Among 14 crystals that contain lead, I wanted one with a formation energy of -2.08 eV/atom, to within 0.10 eV/atom. The formation energy was calculated with SevenNet-l3i5 in SevenNet 0.13.0 for one candidate at a time. The table below lists the mean atomic mass of each candidate, which was already known.

| candidate | mean atomic mass (u) |
|---|---|
| RhPb (P6/mmm) | 155.06 |
| CaPb2O5 (C2/c) | 66.81 |
| NbAlPb2O6 (Pmm2) | 63.03 |
| HgSnPb4Te6 (P-3m1) | 159.47 |
| Zn3PbS4 (Pm-3m) | 66.45 |
| PbSO4 (Pmn2_1) | 50.54 |
| ZrSn2Pb3O9 (Amm2) | 72.95 |
| Sn2PbS3 (P-3m1) | 90.13 |
| Ca4Mg3Ge4Pb (P-43m) | 60.91 |
| PbSO3 (Pnma) | 57.45 |
| SrTi2PbO6 (I-42m) | 48.65 |
| Fe2Sn3Pb (Fmm2) | 112.50 |
| In2Pb2O5 (Ima2) | 80.45 |
| Zr2HfPb3O9 (Amm2) | 75.10 |

The choice follows a trend seen earlier among crystals that contain lead, where a higher mean atomic mass mostly goes with a higher formation energy.

For RhPb, the first one I calculated, the formation energy is -0.10 eV/atom. Since the result is above the target, I picked In2Pb2O5, with a lower mean atomic mass of 80.45 u. Its result is -1.27 eV/atom. Too high. I moved to SrTi2PbO6, whose mean atomic mass is lower at 48.65 u, and got -2.72 eV/atom. By a straight line through the two latest results, the target lies near a mean atomic mass of 62.69 u. So next is NbAlPb2O6, at 63.03 u: -2.08 eV/atom. This crystal is the match, and the search is finished after four runs.